## Finding the right pressure for a chosen volume per atom in MgO (wurtzite)

The goal is a volume per atom of 10.654 Å³ for MgO (wurtzite), give or take 0.040 Å³. The question is what pressure gets there. We use SCAN calculations in GPAW to find out. Runs were possible at a fixed set of settings only. These were 0, 1.5, 3, 4.5 and 6 GPa.

At 0 GPa, the calculation gives 11.736 Å³. The search tries 1.5 GPa next and gets 10.858 Å³. The reason for this choice is simple. The value was too high, and pressure lowers the volume per atom. The value moved toward the target but stopped short. The next run, at 3 GPa, gives 10.749 Å³. Fitting a straight line to the last two runs gives about 4.3 GPa. So the next run is at 4.5 GPa. It gives 10.643 Å³. This is close enough to the target of 10.654 Å³. The search stops after four runs.